Tuning the minimum direct gap of Ga4GeO8 (C2/m) by biaxial strain in the (010) plane

At what biaxial strain in the (010) plane is the minimum direct gap of Ga4GeO8 (C2/m) equal to 2.37 eV, within 0.02 eV? PBEsol calculations in VASP give the answer. The available settings are -2, -1, 0, +1 and +2 %, and no others can be run.

Starting at +2 % gives 2.05 eV.

Starting at the extreme setting left a value that is too low. Every remaining setting lies on one side. The next run uses 0 % and gives 2.27 eV.

A linear estimate from the last two runs puts the target near -0.9 %. The closest setting, -1 %, gives 2.37 eV.

This is within the tolerance of the target, so the search ends.

The table below lists all runs in the order they were made.

```
strain (%)  minimum direct gap (eV)
2                              2.05
0                              2.27
-1                             2.37
```